Which biaxial strain in the (001) plane brings Ni3IrSi2Ge2 (Pm) to the wanted density?

At which biaxial strain in the (001) plane does the density of Ni3IrSi2Ge2 (Pm) come to 8.461 g/cm³, within 0.010 g/cm³? We run PBE calculations in SIESTA 5.4.2 to find out. We restrict the search to 0, +1, +2 and +3 %, since the setup allows runs at these settings only.

The first run, at +3 %, gives 8.434 g/cm³. The last run leaves the value too low. It is known that stretching a crystal usually lowers its density. Accordingly, the next run takes +2 %, giving 8.497 g/cm³. The search ends without a match. Settings +2 % and +3 % are neighbours and enclose 8.461 g/cm³, yet both miss the tolerance. Of the two, +3 % gives the closer value, 8.434 g/cm³, and a linear estimate places the target near +2.6 %.